Which of 13 crystals of space group R3m that contain oxygen has a band gap of 2.07 eV, within 0.10 eV? Candidates are calculated one by one, using rev-vdW-DF2 in VASP 6.6.1.

For each candidate, the formation energy from previous calculations is tabulated below.

```
candidate,formation energy (eV/atom)
NiSO,-0.49
MgSn3O4,-1.59
GaAuO2,-0.80
Sb2TeO2,-0.65
MgSn7O8,-1.44
ZnSn3O4,-1.28
Pb3AsPO8,-1.72
PbTiO3,-2.54
Bi2SeO2,-0.85
InPO3,-1.67
VPb3PO8,-2.04
ZnGeO3,-1.43
Bi2SO2,-0.90
```

For crystals of space group R3m that contain oxygen, previous results indicate that the band gap is mostly smaller where the formation energy is higher. The choice of the next candidate follows this trend.

Starting with Sb2TeO2, the band gap comes out at 0.31 eV. This is below the target, so a crystal with a lower formation energy was chosen next: InPO3, whose formation energy is -1.67 eV/atom. It gives 0.86 eV. Next comes PbTiO3, chosen for its lower formation energy of -2.54 eV/atom because the last result was too low, and it yields 2.13 eV. This crystal fits the target, and the search stops here.